Goal: a volume per atom of 26.194 Å³ for YAgTeS (Pmm2), within 0.050 Å³, set by biaxial strain in the (001) plane. All runs are r2SCAN calculations in VASP 6.6.1. Only the following settings are available for runs: -2, -1, 0, +1 and +2 %.

A first calculation at 0 % yields 25.899 Å³.

The value is too low. Since stretching a crystal usually gives it more volume, the next run uses +1 %, which gives 26.171 Å³. The target is met within the tolerance, which ends the search.